Which of 13 crystals that contain selenium has a band gap of 0.551 eV, within 0.080 eV? The band gap is calculated with r2SCAN in GPAW, one candidate at a time.

For each candidate, previous calculations provide the formation energy, as shown below.

```
candidate     structure  formation energy (eV/atom)
MgZnSe2              Cm                     −1.1499
AlCuSe2          Pmn2_1                     −0.6714
In2CdSe4            I-4                     −0.7370
SnPb3Se2S2         Pmm2                     −0.5913
Cd4Se3S            P3m1                     −0.7671
NaInSe2           I-42d                     −1.0010
Ge8TeSe7           C2/m                     −0.1192
Mg2Ge2Te3Se3         Cm                     −0.4309
AgAuSeS             R3m                      0.1118
MgPbSe2          P6_3mc                     −0.9216
CuAgSe             Cmcm                     −0.1060
TaSeN              C2/m                     −0.8526
ZrGeSn2Se4S4         C2                     −0.6276
```

Previous calculations on crystals that contain selenium show a tendency for the band gap to be smaller when the formation energy is higher, and this informs the selection.

1. The calculation for NaInSe2, the first candidate, gives a band gap of 1.948 eV.
2. As the value is above the target, Mg2Ge2Te3Se3 is tried next, having a higher formation energy (−0.4309 eV/atom). It yields 0.000 eV.
3. Drawing a straight line through the two latest results gives a formation energy of about −0.5922 eV/atom. SnPb3Se2S2, with −0.5913 eV/atom, is closest among those left and yields 0.499 eV.

With the target at 0.551 eV, this result is close enough, and the search concludes with this crystal.